# Finding the biaxial strain in the (010) plane at which MgCd3Te4 (Cm) has the volume per atom we want

Take MgCd3Te4 (Cm). We change its biaxial strain in the (010) plane until the volume per atom is 34.0 Å³, within 0.1 Å³. The calculations are PBEsol, done in VASP. There are runs at -1.2, 0, +1.2 and +2.4 %. Those are the only settings we can use.

At −1.2 %, the first run gives 33.7 Å³. Right now we are too low. From physics, stretching a crystal usually gives it more volume. So the next run should use 0 %. That run gives 34.0 Å³. This is close enough to 34.0 Å³. We are done, after two runs.